**A worked example: setting the mean nearest-neighbour distance of Sr4ScNbSe8 (C2/m) through the pressure**

The task is to find the pressure at which Sr4ScNbSe8 (C2/m) has a mean nearest-neighbour distance of 2.65 Å, allowing a deviation of 0.01 Å. To do so, we perform calculations with PBE in VASP. It should be kept in mind that runs are possible at 0, 2, 4 and 6 GPa and at no other settings.

A first calculation is made at 0 GPa. The result is 2.74 Å. The current value is too high. From physics we expect the following: pressure usually brings the atoms closer together. Following this, we continue with 2 GPa and obtain 2.70 Å.

A linear estimate from the last two runs places the target near 4.5 GPa. The closest setting we can use is 4 GPa, and there the result is 2.67 Å. If we draw a straight line through the last two runs, it meets the target at roughly 5.3 GPa. We therefore take the nearest available setting, 6 GPa, and obtain 2.65 Å. The value agrees with the target of 2.65 Å within the tolerance, which concludes the search after four runs.